# Share of Os replaced by Ni as a control on the lattice parameter a of AlOs (CsCl type)

We sought the share of Os replaced by Ni at which the lattice parameter a of AlOs (CsCl type) reached 3.00 Å to within 0.01 Å, using PBEsol calculations in VASP. Runs were possible only at 0, 25, 75 and 100 %.

Starting at 100 %, we obtained 2.86 Å. Because the first run, at an extreme setting, already gave a value that was too low, the search could only move in one direction. 25 % came next and gave 2.97 Å. A straight line through the last two runs reached the target at about 5 %. The nearest available setting was 0 %, which gave 2.99 Å. That met the target. The final setting was 0 %, giving 2.99 Å, after three runs.

For reference, the table gives every run in the order it was made.

\begin{tabular}{lr}
\hline
share replaced (\%) & a (Å) \\
\hline
100 & 2.86 \\
25 & 2.97 \\
0 & 2.99 \\
\hline
\end{tabular}